This entry searches 11 films with (0001) faces for one with a density of states near the Fermi level of 1.14 states/eV per atom, allowing 0.05 states/eV per atom. I calculate candidates in turn with LDA, using Quantum ESPRESSO 7.5. Earlier calculations provide the mean nearest-neighbour distance for all candidates, listed here.

```
candidate,crystal structure,film,mean nearest-neighbour distance (Å)
LiHg3(0001),P6_3/mmc,4.7 Å,3.0147
MnW3(0001),R-3m,4.5 Å,2.4130
Ru3Mo(0001),P6_3/mmc,10.7 Å,2.5680
LaY(0001),–,"12 Å, Y at the surface",3.3825
Ti2O3(0001),R-3c,6.9 Å,1.8940
Ti(0001),hcp,11.3 Å,2.7128
Ru(0001),hcp,10.7 Å,2.5687
Mo2P2O(0001),R-3m,6.2 Å,2.0340
AlCoW(0001),P3_112,4.3 Å,2.4277
LaY2(0001),–,"9 Å, Y at the surface",3.4440
La(0001),–,"9 Å, La at the surface",3.5079
```

Earlier results for films with (0001) faces show that those with a larger mean nearest-neighbour distance mostly have a higher density of states near the Fermi level. This guides the choice of the next candidate.

The first candidate is Ti(0001), and its density of states near the Fermi level comes out as 1.35 states/eV per atom. Above target. The next choice is Ru3Mo(0001), with a smaller mean nearest-neighbour distance of 2.5680 Å, giving 0.93 states/eV per atom. A straight line through the last two results puts the target at a mean nearest-neighbour distance of about 2.6404 Å. Of those left, Ru(0001) comes nearest (2.5687 Å). It gives 1.13 states/eV per atom. This is the crystal that was looked for, so the search ends here.